The biaxial strain in the (001) plane at which GaAl3N4 (Cm) reaches the wanted minimum direct gap

For GaAl3N4 (Cm), we want a minimum direct gap of 4.13 eV (within 0.01 eV) and ask which biaxial strain in the (001) plane gives it. Calculations with r2SCAN in VASP 6.6.1 were used to find out. Before these calculations, the crystal structures had been relaxed with PBEsol. Our choice was restricted to the settings we could actually run, which were -1, -0.5, 0, +0.5 and +1 %.

The run at -1 % comes out at 4.18 eV. The value from the first run, at the extreme setting, was too high. With only one direction left to go, we moved on to -0.5 %. This run gave 4.14 eV. This is close enough to 4.13 eV, and we are done after two runs.